The task is to find the share of Zn replaced by Mg at which the gap between filled and empty levels of ZnO (wurtzite) reaches 1.06 eV, within 0.03 eV. We answer this with PBE calculations in VASP 6.6.1. The workflow can run calculations only at 0, 5.56, 12.5 and 25 %.

Our first setting is 12.5 %. The result is 1.00 eV. Since the result is too low and a single point says nothing about the direction, we add a run at 5.56 %, which gives 0.85 eV. Since the last step went the wrong way, we switch to 25 % and get 1.14 eV. The target of 1.06 eV lies between the results for 12.5 % and 25 %, which are neighbouring settings, but neither result is within the tolerance. The closer of the two is 12.5 %, with 1.00 eV. A straight line between the two results reaches the target at about 17.9 %.